Which thickness of a film with (11-20) faces brings the work function of TaNbN2 (P-6m2) to 4.25 eV, within 0.01 eV, was established by successive PBEsol calculations with Quantum ESPRESSO 7.5. Calculations are available only at 4.4, 5.9, 7.3 and 8.8 Å, so the search is confined to these settings.

A first run at 8.8 Å produces 4.32 eV. With the first run placed at one end of the range of settings and its result too high, the remaining candidates all lay on one side, and the following run, at 7.3 Å, gave 4.29 eV. The previous step fell short of the target, so the setting was taken further, to 5.9 Å, where the value is 4.25 eV. That result falls within the tolerance, which brought the search to an end.